Among 10 crystals that contain antimony, we look for one with a maximum zone-centre phonon frequency without LO shift within 20 cm⁻¹ of 836 cm⁻¹. Calculations with SevenNet-l3i5 in SevenNet are run for one candidate at a time. Each candidate's mean atomic mass is already available, as the table shows.

```
candidate,structure,mean atomic mass (u)
Ga3Sb2P,Imm2,81
GaAlSb2,Pmn2_1,85
Li2Hg2Sn2Sb3As,Fmm2,109
ZnGeSbP,I2_12_12_1,73
In5SbAs3P,R3m,95
NiSb,NiAs type,90
LaSb3O9,C222_1,50
NaNbSb2O6,P4mm,46
AlSb3As4,Pmm2,86
Ba6Na2BiSbO12,R-3,63
```

The choice is guided by earlier results for crystals that contain antimony, in which a higher mean atomic mass mostly comes with a lower maximum zone-centre phonon frequency without LO shift. The search starts with ZnGeSbP, which gives 301 cm⁻¹. The value falls short of the target, which points to a crystal with a lower mean atomic mass. NaNbSb2O6 has 46 u, and its calculation gives 848 cm⁻¹. Since this result lies within the tolerance, this crystal is the one sought.